This entry searches 11 crystals of space group R3m that contain sulfur for a transverse speed of sound of 1.64 km/s. A deviation of 0.08 km/s is accepted. Each candidate is calculated in turn with PBEsol in the unnamed plane-wave code.

The mean nearest-neighbour distance of every candidate is known from earlier calculations. It is listed below.

| candidate | mean nearest-neighbour distance (Å) |
|---|---|
| NbVCS | 2.20 |
| Mg2Zn5Te6S | 2.59 |
| Al4CdAs4S | 2.43 |
| Zn2Cd2TeS3 | 2.42 |
| Zn3Hg2SeS4 | 2.39 |
| Zn5Hg2Te6S | 2.60 |
| Cd5Te2Se2S | 2.65 |
| Mg2Cd2TeS3 | 2.51 |
| Be4CdSe2S3 | 2.15 |
| AgSbS2 | 2.53 |
| MgBe3SeS3 | 2.16 |

For crystals of space group R3m that contain sulfur, the mean nearest-neighbour distance and the transverse speed of sound tend to move in opposite directions. A larger mean nearest-neighbour distance usually means a lower transverse speed of sound. The search uses this pattern. Candidate one is MgBe3SeS3. The calculated value is 3.63 km/s. The target is lower. Hence Mg2Zn5Te6S is tried, whose mean nearest-neighbour distance is larger at 2.59 Å. Its value is 1.91 km/s. This is above the target. The next candidate should have a larger mean nearest-neighbour distance. The choice is Cd5Te2Se2S (2.65 Å), which gives 1.61 km/s. This crystal is the one that was looked for.